## Finding the strain along [100] under uniaxial stress that gives Na2NiO2 (Immm) the wanted maximum zone-centre phonon frequency without LO shift

At what strain along [100] under uniaxial stress does Na2NiO2 (Immm) reach a maximum zone-centre phonon frequency without LO shift of 618 cm⁻¹, within 1 cm⁻¹? To find out, I run calculations with PET-MAD-S 1.6 in UPET. Runs are possible only at the following settings: 0, +1, +2 and +3 %.

Starting at 0 %, the calculation gives 621 cm⁻¹. The value from the first run, taken at an end of the range, was too high. The settings left to try all lie on the same side of it. Of these, +2 % is next, with a result of 614 cm⁻¹.

The straight line through the two latest points crosses the target at roughly +0.9 %. At +1 %, the nearest setting, the value is 618 cm⁻¹. The result is within the tolerance, so no further runs are needed. The search took three runs in total.